The strain along [0001] under uniaxial stress at which TaCr3CN3 (P3m1) reaches a target density

At which strain along [0001] under uniaxial stress does the density of TaCr3CN3 (P3m1) reach 9.027 g/cm³, within 0.009 g/cm³? PET-MAD-S 1.6 calculations in UPET answer this. The set of possible settings consists of -1.6, -0.8, 0, +0.8 and +1.6 % and nothing in between.

At 0 %, the first calculation yields 9.110 g/cm³.

We know that stretching a crystal usually lowers its density. With the current value too high, this points to +0.8 %, which yields 9.065 g/cm³.

The linear estimate from the last two runs points to about +1.48 %. We run at +1.6 %, the closest available setting, and obtain 9.021 g/cm³.

That is close enough to the target 9.027 g/cm³, and the search ends. It takes three runs in total.